This search runs through 9 crystals of space group Cm that contain sulfur one by one. It stops at a minimum direct gap of 1.62 eV, within 0.04 eV. All calculations use PBE in Quantum ESPRESSO. The formation energy of every candidate is known from earlier calculations. It is listed below.

| candidate | formation energy (eV/atom) |
|---|---|
| CuAg2TeS3Br | −0.15 |
| Hf2Si2SO7 | −2.79 |
| CuAg2TeS3I | −0.09 |
| Zn3TeSeS | −0.63 |
| Cd3HgSe2S2 | −0.51 |
| Na2Bi2TeS3 | −0.68 |
| Mg3Zn3Se5S | −0.97 |
| Ge3TeSeS | −0.16 |
| CuAg2TeS3Cl | −0.18 |

Earlier results for crystals of space group Cm that contain sulfur show a trend. Those with a higher formation energy mostly have a smaller minimum direct gap. This guides the choice.

The first candidate is Cd3HgSe2S2. Its minimum direct gap comes out at 0.27 eV. The value lies below the target. A candidate with a lower formation energy is needed. Mg3Zn3Se5S, at −0.97 eV/atom, gives 1.61 eV. This is the crystal sought. The search ends.